Among 10 films with (110) faces that contain nitrogen, the aim is a density of states near the Fermi level of 0.379 states/eV per atom within 0.020 states/eV per atom. Candidates are calculated one after another with PBEsol in VASP. From earlier calculations, the mean nearest-neighbour distance of every candidate is already known, as listed below.

```
candidate      crystal structure                    film  mean nearest-neighbour distance (Å)
ZrHfNbN3(110)               I4mm                   4.5 Å                                 2.18
V2N(110)                I4_1/amd                   4.2 Å                                 1.89
HfTi2N3(110)              I4/mmm                   8.7 Å                                 2.06
Ga2In3N5(110)                  –  8 Å, Ga at the surface                                 2.15
InN(110)               rock salt                   4.9 Å                                 2.27
TiN(110)               rock salt                  10.4 Å                                 2.04
Ti2TaWN2(110)               P4mm                   6.5 Å                                 2.04
TiVCN(110)                P4/mmm                   6.2 Å                                 2.02
Ga2AsN(110)                 C2/m                   6.8 Å                                 1.92
HfTiN2(110)               P4/mmm                   6.6 Å                                 2.12
```

In earlier results for films with (110) faces that contain nitrogen, those with a larger mean nearest-neighbour distance were mostly the ones with a lower density of states near the Fermi level. This is used to pick the next candidate.

The first candidate is V2N(110), with a density of states near the Fermi level of 1.168 states/eV per atom. For InN(110), chosen for its larger mean nearest-neighbour distance of 2.27 Å after a result that was too high, the calculation gives 0.366 states/eV per atom. Since the result falls within the tolerance of the target, this crystal is the answer and the search ends.